Finding a wanted band gap among crystals that contain zinc

Target: a band gap of 2.7 eV, within 0.1 eV. Candidates: 13 crystals that contain zinc. Each is calculated with PBE in GPAW, one at a time. Earlier calculations provide the mean nearest-neighbour distance for all candidates. They are listed here.

| candidate | structure | mean nearest-neighbour distance (Å) |
|---|---|---|
| Zn5Pt3 | Pmm2 | 2.6379 |
| Zn2SiO4 | I-42d | 1.7558 |
| Zn4TeSe3 | P-43m | 2.5168 |
| Y3ZnTlAsP3 | R3m | 2.6495 |
| CsYZnTe3 | Cmcm | 2.9569 |
| Li3ZnSn | R3m | 2.7561 |
| K2ZrZnO4 | F-43m | 2.3751 |
| Mg2Zn | I4/mmm | 2.8530 |
| Ba3ZnP2S | P4/mmm | 2.7486 |
| ZnCdC2O6 | R-3 | 1.4842 |
| ZnAgSi | P-6m2 | 2.6032 |
| ZnInNiSn | P3m1 | 2.5880 |
| ZnS | P4_2/mnm | 2.3314 |

Earlier data on crystals that contain zinc show a trend. A larger mean nearest-neighbour distance mostly comes with a smaller band gap.

The search begins with ZnInNiSn. The calculated band gap is 0.0 eV. This is too low. A crystal with a smaller mean nearest-neighbour distance is next: ZnCdC2O6, with 1.4842 Å. It gives 3.1 eV. From a straight line through the last two points, the target lies near a mean nearest-neighbour distance of 1.6266 Å. We take Zn2SiO4, at 1.7558 Å, and get 2.6 eV. This crystal matches the target. No further candidates are needed.